Tuning the volume per atom of GeSn3C2 (P3m1) by pressure

At which pressure does the volume per atom of GeSn3C2 (P3m1) reach 19.52 Å³, within 0.10 Å³? Calculations with PET-OMAD-S in UPET 0.3.1 answer this. Runs are available only at 0, 4, 8 and 12 GPa.

The first run, at 4 GPa, gives 18.59 Å³.
So far the value was too low. The next setting, 0 GPa, lies on the side indicated by the fact that pressure lowers the volume per atom. Its result was 19.56 Å³.
This lies within the tolerance of the target, so the search ends.